For Ta2NbVN4 (P3m1), we search for the pressure that brings the volume per atom to 12.46 Å³, allowing a deviation of 0.01 Å³. All runs use PBE in Quantum ESPRESSO 7.5. Only the following settings are available for runs: 0, 1.5, 3, 4.5 and 6 GPa.

At 0 GPa, the starting point, the result is 12.54 Å³. At this stage the value is too high. Physics helps with the next step: pressure lowers the volume per atom. We therefore choose 1.5 GPa, which gives 12.46 Å³. We have reached the target of 12.46 Å³ within the tolerance, which ends the search.